## A prescribed mean nearest-neighbour distance for MgZnO2 (P-4m2) and the biaxial strain in the (100) plane required to reach it

It is asked at which biaxial strain in the (100) plane the mean nearest-neighbour distance of MgZnO2 (P-4m2) reaches 1.978 Å, within 0.001 Å. The question is answered by calculations with rigid-ion Morse in LAMMPS. The settings open to calculation are restricted to -1.2, 0, +1.2 and +2.4 %.

The search is begun at 0 %, where 1.971 Å is obtained. The value obtained so far is too low. Since stretching a crystal usually moves its atoms apart, the next run is made at +2.4 %, which gives 1.986 Å. A straight line through the last two runs reaches the target at about +1.1 %. The nearest available setting is +1.2 %, which gives 1.978 Å. The tolerance is thereby met, and no further runs are needed.